**Dependence of the minimum optical phonon frequency of SnO2 (P4_2/mnm) on the biaxial strain in the (110) plane and choice of a working point**

The aim of this experiment is to find the biaxial strain in the (110) plane at which SnO2 (P4_2/mnm) has a minimum optical phonon frequency of 122.5 cm⁻¹, with a tolerance of 2.0 cm⁻¹. The runs use PBEsol in VASP. We can perform runs at -1.2, 0, +1.2 and +2.4 %, but at no other settings.

The first run, at 0 %, gives 102.8 cm⁻¹. A second run at +2.4 % is needed, as the value is too low and one point alone cannot show which way to go. It yields 123.8 cm⁻¹. This value satisfies the tolerance, so the protocol stops at this point.